A wanted density among crystals of space group R-3m: work so far

The question is which of 10 crystals of space group R-3m has a density of 4.91 g/cm³, within 0.10 g/cm³. I answer it by calculating the candidates one after another with rVV10 in the unnamed code. For every candidate I already have the mean atomic mass, given in this table.

| candidate | mean atomic mass (u) |
|---|---|
| NiCl2 | 43.2 |
| Bi2Te2S | 141.0 |
| MgGa2Se4 | 68.5 |
| TiSe2 | 68.6 |
| GeSnSb4Te8 | 121.4 |
| Sc2GeTe2Se2 | 82.2 |
| GeSnSb4Se8 | 93.6 |
| GeSnSb4S8 | 66.8 |
| Hg2SeS | 128.1 |
| Sb2Te2Se | 115.5 |

To choose the next candidate, I relied on earlier results for crystals of space group R-3m: in these, a higher mean atomic mass mostly comes with a higher density.

The first candidate is Hg2SeS, with a density of 9.04 g/cm³. The value is above the target. I therefore chose NiCl2, with its lower mean atomic mass of 43.2 u, and got 3.57 g/cm³. A straight line through the last two results puts the target at a mean atomic mass of about 64.0 u. Of the remaining candidates, GeSnSb4S8 comes nearest (66.8 u), and it gives 4.50 g/cm³. From a linear estimate over the last two runs, the mean atomic mass should be about 77.2 u. The closest remaining candidate is Sc2GeTe2Se2 at 82.2 u, which gives 4.82 g/cm³. This meets the target: Sc2GeTe2Se2 gives 4.82 g/cm³, after four runs in total.